I need the pressure at which NaLaHf2O6 (P4/mmm) has a band gap of 3.504 eV, with a tolerance of 0.009 eV. To find it I ran PBE calculations in VASP 6.6.1 at several settings. My runs are limited to 0, 3, 6 and 9 GPa.

Starting point: 6 GPa, with a result of 3.620 eV.
The result lies above the target. To see which way the value moves, I made a second run at 3 GPa. It comes out at 3.563 eV.
From the last two runs, a linear estimate points to about −0.1 GPa, so I chose 0 GPa as the nearest available setting. It gives 3.501 eV.
The result is within tolerance of the target, so no further runs are needed. Total: three runs.